I looked for a crystal among 12 crystals of space group R3m with an effective hole mass of 0.271 mₑ within 0.020 mₑ, calculating one candidate at a time with PBE in VASP 6.6.1. The band gap for each candidate, from earlier calculations:

| candidate | band gap (eV) |
|---|---|
| Al5SbAs2P2 | 0.37 |
| Zn4SeS3 | 1.44 |
| Al4InSb5 | 0.64 |
| Tl3SbS3 | 1.58 |
| ZnPb3Se3S | 0.94 |
| GeSnTeSe | 0.42 |
| Sc4Al2GaN7 | 0.70 |
| MgZn3HgTe5 | 0.37 |
| GaCuPCl | 1.32 |
| Mg3Cd4Te6Se | 0.72 |
| MgZn4Se5 | 1.28 |
| Al3InAs4 | 0.77 |

Earlier results for crystals of space group R3m point to a rule that holds for most of them: a larger band gap goes with a larger effective hole mass. The candidates were picked on that basis.

The search begins with ZnPb3Se3S, whose effective hole mass is 0.579 mₑ. Too high. I moved to a smaller band gap with Al5SbAs2P2 (0.37 eV), which gives 0.280 mₑ. This crystal is the one being sought, so the search ends after two runs.